Setting the volume per atom of InCuAgSn (P3m1) by biaxial strain in the (10-10) plane

Target: a volume per atom of 21.43 Å³ for InCuAgSn (P3m1), within 0.03 Å³. Setting: biaxial strain in the (10-10) plane. Method: PBEsol in VASP 6.6.1. For this, the options are 0, +1, +2 and +3 %, with nothing outside that list.

At 0 %, the first result is 20.82 Å³. The value so far is too low. Since stretching a crystal usually gives it more volume, the next run uses +1 %, which gives 21.01 Å³. By a linear estimate from the last two points, the target sits at about +3.2 %. The run at +3 %, the closest available, gives 21.43 Å³. This is close enough to 21.43 Å³, and the search ends.